Finding a target longitudinal speed of sound in crystals that contain vanadium

Which of 14 crystals that contain vanadium has a longitudinal speed of sound of 6.195 km/s, within 0.090 km/s? We calculate the longitudinal speed of sound one candidate at a time with PET-OMat-S in UPET. Here is the volume per atom of each candidate, taken from earlier calculations.

```
candidate  structure  volume per atom (Å³)
Ta2VC3          Immm                  10.6
VAu4O4         I-42m                  15.8
VWSi            I4mm                  14.1
HfVN2            R3m                  12.9
VGa3O7           R3m                  12.5
V2FeRu        P4/mmm                  12.8
HfTi2V2N5       R-3m                   9.8
VWN2           P-3m1                   9.5
NbV2Al          Ama2                  15.2
VMnO4           Cmmm                  10.0
V2Ni9W           R3m                  11.5
V2CrWN2         P4mm                  10.5
Nb4V2C3        P-3m1                  13.2
HfV2WN4         P3m1                   9.9
```

In crystals that contain vanadium, a lower longitudinal speed of sound mostly goes with a larger volume per atom, according to earlier results. This guides the search.

1. First candidate: HfVN2, with 5.754 km/s.
2. Below target. VGa3O7 has a smaller volume per atom, 12.5 Å³, and gives 6.569 km/s.
3. A line through the last two points suggests a volume per atom of roughly 12.7 Å³. Among those left, V2FeRu is closest at 12.8 Å³ and gives 6.186 km/s.

V2FeRu meets the target with 6.186 km/s. The search took three runs.